## Adjustment of the strain along [100] under uniaxial stress to reach a chosen band gap for Ge2SiN4 (I-42d)

The aim here is to find the strain along [100] under uniaxial stress at which Ge2SiN4 (I-42d) has a band gap of 2.495 eV, within 0.010 eV, using PBE+D3 calculations in CP2K. These calculations start from structures that had already been relaxed with PBE. Calculations can be carried out only at -3, -1.5, 0, +1.5 and +3 %, so any answer is restricted to these settings.

A first calculation at +1.5 % returns 2.310 eV. Too low. A single run cannot indicate the direction of change, so we try -1.5 % next, which gives 2.453 eV.

The last two runs, joined by a straight line, point to about -2.4 %. Running at the nearest available setting, -3 %, gives 2.502 eV. This meets the target of 2.495 eV within the tolerance, which concludes the search.